We look for the biaxial strain in the (0001) plane that brings the density of PdPt (R-3m) to 17.054 g/cm³, with a tolerance of 0.020 g/cm³. Each run uses MS2 in VASP 6.6.1. Only the settings -3, -2, -1 and 0 % are available for runs.

The first run, at -3 %, gives 17.514 g/cm³. The current value is too high. From physics we know that stretching a crystal usually lowers its density, so -2 % is the sensible next choice. It yields 17.351 g/cm³. The last two runs, joined by a straight line, suggest about -0.2 %. The closest available choice is 0 %, and it yields 17.052 g/cm³. With this result the search is complete.